Minimum direct gap across crystals that contain nitrogen: searching for a target value

Out of 12 crystals that contain nitrogen, the goal is one with a minimum direct gap of 4.52 eV, within 0.20 eV. Candidates are calculated one after another with PBE0@PBE in GPAW 26.7.0. Before these calculations, the structures had been relaxed with a different method, PBEsol.

The mean atomic mass is already known for every candidate, as listed below.

| candidate | structure | mean atomic mass (u) |
|---|---|---|
| Sr3GaN3 | P6_3/m | 54 |
| ZrSi2N4 | Pm | 29 |
| CaCN2 | R-3m | 20 |
| MgGeN2 | P3m1 | 31 |
| Hf5SiN8 | F-43m | 74 |
| GaN | rock salt | 42 |
| AlN | rock salt | 20 |
| Al5InN6 | C2/m | 28 |
| Zr5SiN8 | I-4 | 43 |
| Ga3P2N | I-4m2 | 48 |
| ZrSi2N4 | P2_1/m | 29 |
| GaAlN2 | Pna2_1 | 31 |

For crystals that contain nitrogen, previous results suggest that the mean atomic mass and the minimum direct gap tend to move in opposite directions. So a candidate with a higher mean atomic mass is likely to have a smaller minimum direct gap.

1. Starting with Ga3P2N, the result is 1.75 eV.
2. To bring the value up, the next candidate needs a lower mean atomic mass. That is Al5InN6, with 28 u, which gives 5.39 eV.
3. We are above the target, so I chose MgGeN2, which has a higher mean atomic mass (31 u). The calculation gives 2.14 eV.
4. Too low. A lower mean atomic mass should help, so ZrSi2N4 (Pm) is next, with a mean atomic mass of 29 u, and it gives 4.34 eV.

So this crystal is the one, found after four runs.